Which of the crystals with the cubic perovskite structure that contain oxygen had the wanted lattice parameter a

Which of 11 crystals with the cubic perovskite structure that contain oxygen had a lattice parameter a of 3.9568 Å, within 0.0200 Å? The lattice parameter a was calculated for one candidate at a time with PBEsol in GPAW.

The mean atomic mass was already known for every candidate, as the table below lists.

<table>
<tr><th>candidate</th><th>mean atomic mass (u)</th></tr>
<tr><td>BaVO3</td><td>47.25</td></tr>
<tr><td>TiVO3</td><td>29.36</td></tr>
<tr><td>NbSnO3</td><td>51.92</td></tr>
<tr><td>BaCeO3</td><td>65.09</td></tr>
<tr><td>CaVO3</td><td>27.80</td></tr>
<tr><td>RbBiO3</td><td>68.49</td></tr>
<tr><td>MgTiO3</td><td>24.03</td></tr>
<tr><td>BiFeO3</td><td>62.56</td></tr>
<tr><td>SrPbO3</td><td>68.56</td></tr>
<tr><td>KTaO3</td><td>53.61</td></tr>
<tr><td>AlBiO3</td><td>56.79</td></tr>
</table>

Earlier results for crystals with the cubic perovskite structure that contain oxygen showed that those with a higher mean atomic mass mostly had a larger lattice parameter a, and this guided the choice.

First came RbBiO3, and its lattice parameter a turned out to be 4.2479 Å. That was too high, so the next candidate had a lower mean atomic mass: BaVO3, with 47.25 u. It gave 3.9154 Å. According to a linear estimate, the target corresponded to a mean atomic mass of about 49.89 u. The best match left was NbSnO3, at 51.92 u, giving 4.0161 Å. The search ended without a match. Judging by the results so far and the rule that had guided the search, the crystal we wanted should have had a mean atomic mass between 47.25 u and 51.92 u, yet none of the untried candidates fell in that range. The closest result, after three runs, was that of BaVO3, at 3.9154 Å.